The task: among 14 films with (001) faces, find one with an ionisation energy of 4.4 eV, within 0.1 eV. Each candidate takes an r2SCAN+rVV10 calculation in the unnamed plane-wave code, run one after another. The table below lists the mean nearest-neighbour distance of every candidate, taken from earlier calculations.

| candidate | crystal structure | film | mean nearest-neighbour distance (Å) |
|---|---|---|---|
| PbS(001) | rock salt | 12.1 Å | 2.71 |
| MoPbO4(001) | I4_1/a | 12.0 Å | 1.89 |
| NbNiO4(001) | P2/c | 9.9 Å | 1.86 |
| SrGeF6(001) | Fm-3m | 12.6 Å | 1.86 |
| MgO(001) | rock salt | 12.6 Å | 2.09 |
| ZnGeO3(001) | Pnma | 10.0 Å | 1.90 |
| BaMoO4(001) | I4_1/a | 6.3 Å | 1.92 |
| TaInO4(001) | P2/c | 7.8 Å | 1.93 |
| ZnMoO4(001) | P2/c | 7.3 Å | 1.82 |
| BeO(001) | P4_2/mnm | 12.1 Å | 1.59 |
| TiO2(001) | I4_1/amd | 12.0 Å | 1.93 |
| ZrSiO4(001) | I4_1/a | 10.5 Å | 1.73 |
| MgNb2S4(001) | Pnnm | 8.4 Å | 2.43 |
| NaMgF3(001) | Pnma | 5.4 Å | 1.98 |

Earlier results for films with (001) faces show that those with a larger mean nearest-neighbour distance mostly have a lower ionisation energy. We use this to guide the choice.

Candidate one is MgO(001), and its ionisation energy is 5.5 eV. That is too high, so the next crystal should have a larger mean nearest-neighbour distance: MgNb2S4(001), with 2.43 Å. It gives 4.4 eV. This crystal meets the target within the tolerance, and the search ends after two runs.